Control of the maximum zone-centre vibration frequency of Ga2Se5 (C2/m) through the share of Se replaced by S

Using MACE-MPA-0+D3(BJ) in MACE, we searched for the share of Se replaced by S at which Ga2Se5 (C2/m) has a maximum zone-centre vibration frequency of 313 cm⁻¹, within 6 cm⁻¹. Only 0, 40, 60, 80 and 100 % are available as settings for the runs.

We started at 60 %. This gives 330 cm⁻¹. The value is too high, and one run does not show which way to go. A run at 100 % gives 419 cm⁻¹. The step was in the wrong direction. A run at 40 %, on the other side, gives 316 cm⁻¹. The target was 313 cm⁻¹, and this result is within the tolerance. The search ended after three runs.

We list the runs in the table below. They appear in the order in which they were made.

| share replaced (%) | max. vibration at Γ (cm⁻¹) |
|---|---|
| 60 | 330 |
| 100 | 419 |
| 40 | 316 |